Search for a target electron affinity among sheets that contain selenium

This section searches 8 sheets that contain selenium for a crystal with an electron affinity of 4.2 eV, allowing a deviation of 0.1 eV. Calculations with LDA in GPAW 26.7.0 are carried out for one candidate after another. The crystal structures were relaxed beforehand with a different method, r2SCAN+rVV10.

For each candidate, the band gap has already been calculated. These values are given in the table that follows.

| candidate | form | band gap (eV) |
|---|---|---|
| Ge2TeSe | 2 layers | 0.89 |
| Ge2Bi2Se5 | single layer | 0.60 |
| Sn2TeSe | 2 layers | 0.82 |
| PtSnSe4 | single layer | 0.80 |
| SnSe | 3 layers | 0.77 |
| GeSnSeS | 2 layers | 0.87 |
| Ge2Sb2Se5 | 2 layers | 0.26 |
| Sb4Te3Se3 | single layer | 0.30 |

For sheets that contain selenium, earlier results show a general trend: where the band gap is larger, the electron affinity is mostly smaller. This trend guides the choice.

1. Starting with Ge2TeSe, the search obtains an electron affinity of 3.7 eV.
2. This is too low, so the next candidate should have a smaller band gap: Ge2Bi2Se5, with 0.60 eV. It gives 5.1 eV.
3. The last two results, joined by a straight line, indicate a band gap of about 0.79 eV. The next candidate is therefore PtSnSe4, whose band gap of 0.80 eV is closest, and the calculation gives 4.8 eV.
4. Because the last result is too high, the search moves to a crystal with a larger band gap, namely GeSnSeS (0.87 eV). The result is 4.2 eV.

That result is within the tolerance, so this is the crystal that was sought.